To identify the biaxial strain in the (001) plane giving a volume per atom of 24.604 Å³ (tolerance 0.020 Å³) for Ag4Br3Cl (Pm-3m), we performed PBE calculations in CP2K at several settings. Runs are available at -2.4, -1.6, -0.8 and 0 % and at no other settings.

The initial setting of -2.4 % results in 24.169 Å³. Because stretching a crystal usually gives it more volume, a result that is too low points towards -0.8 %. The calculation at that setting gives 24.445 Å³.

The last two values, joined by a straight line, point to about +0.12 %. Since 0 % is the closest available setting, it was used next and gives 24.601 Å³. This lies within the tolerance, and the search ends here.

The table below lists all the calculations described above in the order in which they were carried out.

| strain (%) | volume per atom (Å³) |
|---|---|
| -2.4 | 24.169 |
| -0.8 | 24.445 |
| 0 | 24.601 |